**Target band gap for Li2O (antifluorite): search over strain along [001] under uniaxial stress**

For Li2O (antifluorite), we look for the strain along [001] under uniaxial stress at which the band gap equals 4.721 eV to within 0.009 eV. Each run uses PBEsol in Quantum ESPRESSO. The available runs cover 0, +1.5, +3 and +4.5 % and no other settings.

The first run, at 0 %, gives 4.892 eV.
Run one was made at the edge of the available settings. Its value was too high, which leaves settings on one side only. Setting +1.5 % comes next and gives 4.835 eV.
A linear estimate from the last two runs puts the target near +4.5 %. We run at +4.5 %, the closest available setting, and obtain 4.721 eV.
This is within the tolerance, so the search stops here.